A target density of 7.462 g/cm³ for Nb4V2C3N3 (P3m1), within 0.010 g/cm³, is approached by varying the biaxial strain in the (11-20) plane, with each run computed using PBEsol in the unnamed code. Only the settings 0, +1, +2 and +3 % were accessible to the calculations.

The search is started at 0 %, where 7.553 g/cm³ is obtained. +2 % was tried next, because the value so far was too high and stretching a crystal usually lowers its density. It gave 7.376 g/cm³. A straight line through the last two runs reaches the target at about +1.0 %. The nearest available setting, +1 %, gives 7.465 g/cm³. The result falls within the tolerance, and the search was terminated at this point.